The aim is to find the strain along [1-100] under uniaxial stress at which Ta2Nb4C3 (P-3m1) has a transverse strain of 0.236 % (within 0.040 %), using PBE calculations carried out with VASP. Only the settings -1.5, -0.75, +0.75 and +1.5 % were accessible in the calculations.

At +0.75 %, the initial value is -0.199 %. The value obtained so far is too low. Since a crystal that is stretched in one direction usually shrinks across it, the next run uses -0.75 %, which gives 0.208 %. This lies within the tolerance, so the search ends here.